**A crystal with the wanted band gap among crystals that contain potassium**

Which of these 11 crystals that contain potassium has a band gap of 3.392 eV, within 0.100 eV? I calculated the band gap one candidate at a time with HSE06 in VASP. These runs start from structures that PBE had already relaxed.

Known mean atomic mass for all candidates:

```
candidate   structure  mean atomic mass (u)
K2ReI3Cl3        Fmm2                    83
KH2N           P2_1/m                    14
K2Au2I3F3        Fmm2                    91
KScTi2O6         Amm2                    28
KLaHf2O6         Amm2                    63
RbK3Te4Se        Imm2                    88
K2PdC2          P-3m1                    42
KLaHfTiO6       F-43m                    50
Cs2KScV2O8       P3m1                    41
K2TiWO6           R3m                    41
K2SnBr6        P4/mnc                    75
```

For crystals that contain potassium, previous results show the band gap is mostly smaller where the mean atomic mass is higher. We use this to pick the next candidate.

Candidate 1 is K2Au2I3F3, with a band gap of 0.784 eV.

That's too low, so next is a crystal with a lower mean atomic mass: K2PdC2, at 42 u. It gives 2.244 eV.

The result is below the target, so the next candidate should have a lower mean atomic mass. KH2N has 14 u and comes out at 3.417 eV.

This crystal fits the target of 3.392 eV. The search ends here.